At which pressure does Fe3CoNi2 (Pmmm) attain a lattice parameter c of 7.3806 Å (tolerance 0.0090 Å)? This is addressed with CHGNet 0.3.0 calculations performed in the chgnet package. Calculations are available only at the following settings: 0, 2.5, 5 and 7.5 GPa.

The search starts at 0 GPa, giving 7.6318 Å. The result so far is too high. Given that pressure usually shortens the lattice parameters, 2.5 GPa is chosen next and yields 7.5296 Å. The linear estimate is 6.1 GPa. The nearest setting, 5 GPa, is calculated next and gives 7.3989 Å. The change was in the right direction but insufficient. Continuing to 7.5 GPa gives 7.3544 Å. The search ends without a match. Adjacent settings 5 GPa and 7.5 GPa bracket the target of 7.3806 Å, yet both results fall outside the tolerance. The nearest result is 7.3989 Å, from 5 GPa, and a straight line between the two reaches the target near 6.0 GPa.